Which of 9 crystals that contain hydrogen has a density of 2.2 g/cm³, within 0.2 g/cm³? Candidates are calculated one by one, using r2SCAN in GPAW 26.7.0.

The mean atomic mass of each candidate is already known and is listed below.

| candidate | structure | mean atomic mass (u) |
|---|---|---|
| Al3GaH12 | R-3m | 10.2 |
| LiMgH2 | P4/mmm | 8.3 |
| CsRb3H4 | Pm-3m | 49.2 |
| IrHS2 | R3m | 64.3 |
| CdH2 | rutile | 38.1 |
| KLaMgH6 | P3m1 | 23.2 |
| KPH2SO3 | Cm | 19.0 |
| BaH2 | P6_3/mmc | 46.4 |
| Na3LiH4 | Pm-3m | 10.0 |

In crystals that contain hydrogen, earlier calculations show the density tending to be higher when the mean atomic mass is higher. Candidates are chosen with this in mind.

Starting with Na3LiH4, the density comes out at 1.3 g/cm³. Next comes KPH2SO3, chosen for its higher mean atomic mass of 19.0 u because the last result was too low, and it yields 2.2 g/cm³. This crystal meets the requirement, and no further candidates need checking.